The task is to find, among 11 crystals that contain gallium, a crystal with a minimum direct gap of 0.9 eV within 0.1 eV. We calculate one candidate after another with PBE, using VASP 6.6.1.

From earlier calculations, I already know the mean nearest-neighbour distance of every candidate:

| candidate | mean nearest-neighbour distance (Å) |
|---|---|
| YAlGa4N6 (P3m1) | 1.98 |
| Ga2O3 (C2/m) | 1.89 |
| Ga3In5O12 (P1) | 2.04 |
| Ga4InN5 (R3m) | 1.98 |
| LiGaO2 (P6_3/mmc) | 1.84 |
| Al3Ga2InSb6 (C2) | 2.71 |
| GaInS3 (R32) | 2.51 |
| TaGaO4 (Cmc2_1) | 1.91 |
| Al2GaInN4 (R3m) | 1.94 |
| ScGa2BP4 (Pm) | 2.21 |
| GaIn2P3 (C222_1) | 2.46 |

Earlier results show a trend for crystals that contain gallium. When their mean nearest-neighbour distance is larger, their minimum direct gap is mostly smaller, so I let this guide the choice.

We start with YAlGa4N6, whose minimum direct gap comes out at 1.8 eV.

With the result above the target, we turn to a larger mean nearest-neighbour distance. The candidate ScGa2BP4 has a mean nearest-neighbour distance of 2.21 Å and gives 0.9 eV.

The search stops here, after two runs, because this crystal meets the target closely enough.